**Targeting a given minimum direct gap within crystals that contain arsenic**

Calculations with HSE06@PBE in GPAW 26.7.0 were performed for one candidate at a time, to identify which of 8 crystals that contain arsenic has a minimum direct gap of 1.72 eV within 0.04 eV. The structures used in these calculations had previously been relaxed with PBEsol. The mean atomic mass of each candidate, known beforehand, is listed below.

\begin{tabular}{lrr}
\hline
candidate & structure & mean atomic mass (u) \\
\hline
AlIn2As3 & Cc & 80.23 \\
Ba2AsCl & R-3m & 96.26 \\
Al6SbAsP4 & Cm & 40.21 \\
Ga3InAs2P2 & Cm & 66.97 \\
CsAsF6 & R-3m & 40.23 \\
Ca3In2As4 & Pnnm & 72.17 \\
AlIn3As4 & P-4m2 & 83.89 \\
Al4Ga4SbAs7 & Pm & 64.56 \\
\hline
\end{tabular}

Within crystals that contain arsenic, earlier results link a higher mean atomic mass to a smaller minimum direct gap in most cases. The candidates were chosen on this basis.

The first candidate is CsAsF6, with a minimum direct gap of 7.68 eV. Too high. Moving to a higher mean atomic mass, the next candidate is Ba2AsCl (96.26 u), which yields 1.71 eV. This crystal meets the criterion, and the search stops here.